Using PBE+D3(BJ) in VASP, I searched for the strain along [010] under uniaxial stress that brings the minimum direct gap of W4Se5S3 (Cm) to 1.31 eV, within 0.01 eV. The available settings are -3, -1.5, 0, +1.5 and +3 %. No runs are possible between or beyond these values.

At +1.5 %, the first run gave 1.29 eV. The result lies below the target, but one run says nothing about the direction, so I added a run at 0 %. That gave 1.26 eV. A linear estimate from the last two runs points to about +2.5 %. I used +3 %, the closest available setting, and it gave 1.31 eV. Since this lies within the tolerance, no further runs were needed. The search took three runs in total.